Here we search for one setting. What number of layers brings the minimum direct gap of HgSnSe2 (Cm) to 1.648 eV? We accept any result within 0.040 eV. The runs use GPAW with HSE06@PBE. The structures used here were not relaxed with the same method. They had been relaxed with PBE+D3(BJ) first. Our choice is limited to 1, 2, 3 and 4 layers. Any other setting is outside what we can compute.

First try: 1 layer. This gives 2.218 eV.

The first run sat at the edge of the available settings. Its result was too high, so every remaining candidate lies on one side. We try 2 layers and get 1.822 eV.

The last step went the right way, but not far enough. So we go further, to 4 layers. It gives 1.433 eV.

The target lies between the results at 2 layers and 4 layers. So we try 3 layers, which lies between them. It gives 1.646 eV.

This is within the tolerance, and the search ends. In total we made four runs.